The question is at which strain along [001] under uniaxial stress the uniaxial stress of CdTe (zinc blende) reaches −0.144 GPa, within 0.030 GPa. We answer it with MACE-MPA-0 calculations in MACE 0.3.16. The settings we can actually compute are -1.6, -0.8, +0.8 and +1.6 %, and no others.

At +1.6 % the result is 0.321 GPa.

So far the result is too high. The physics helps here: more stretching needs more tensile stress. Following that, we run −0.8 % and obtain −0.141 GPa.

That is within the tolerance, so the search stops here.